Calculations at the r2SCAN level in GPAW were used to locate the pressure at which AlCo (CsCl type) attains a volume per atom of 11.309 Å³, to within 0.020 Å³. Runs can be carried out only at 0, 3, 6 and 9 GPa, with no intermediate settings.

A first calculation at 6 GPa gives a value of 11.004 Å³. It is known that pressure lowers the volume per atom. As the value reached so far is too low, the search moves to the side this points to, where 0 GPa gives 11.317 Å³. The result lies close enough to 11.309 Å³ to fall within the tolerance, and no further runs are needed.